**A target surface energy among films that contain sodium**

Among 13 films that contain sodium, the task is to find a crystal whose surface energy is 0.34 J/m² to within 0.03 J/m². The surface energy is calculated with PET-OMat-S, in UPET 0.3.1, candidate by candidate. Earlier calculations supply the mean nearest-neighbour distance for the candidates, tabulated here.

| candidate | crystal structure | film | mean nearest-neighbour distance (Å) |
|---|---|---|---|
| Na4AgCl5(100) | Immm | 8.0 Å | 2.679 |
| Na2Au2GePb(010) | Cm | 4.6 Å | 2.714 |
| Na4SnS4(001) | P-42_1c | 6.9 Å | 2.596 |
| KNa2Cl3(010) | Immm | 11.8 Å | 2.889 |
| Na3Bi(110) | Fm-3m | 5.4 Å | 3.187 |
| NaBeAs(11-20) | P6_3/mmc | 3.8 Å | 2.322 |
| NaFeAs(100) | P4/nmm | 9.7 Å | 2.545 |
| NaLiC2(100) | Imm2 | 8.1 Å | 1.817 |
| NaNbO3(11-20) | R3c | 11.0 Å | 1.998 |
| NaI(001) | rock salt | 12.8 Å | 3.208 |
| Na3P(10-10) | P6_3/mmc | 4.3 Å | 2.673 |
| NaGe2N3(110) | Cmc2_1 | 15.1 Å | 1.918 |
| NaY2ScS4(010) | C2/m | 5.8 Å | 2.646 |

The choice is guided by earlier results for films that contain sodium: where the mean nearest-neighbour distance is larger, the surface energy is mostly lower.

Candidate one is NaGe2N3(110): 1.06 J/m².

As the value is above the target, KNa2Cl3(010) is chosen next for its larger mean nearest-neighbour distance of 2.889 Å. It yields 0.11 J/m².

A straight line through the last two results puts the target at a mean nearest-neighbour distance of about 2.654 Å. Of those left, NaY2ScS4(010) comes nearest (2.646 Å) and gives 0.92 J/m².

Drawing a straight line through the last two points gives a mean nearest-neighbour distance of roughly 2.820 Å. Nearest among the rest is Na2Au2GePb(010) (2.714 Å), yielding 0.37 J/m².

The search ends with this crystal, which meets the target after four runs.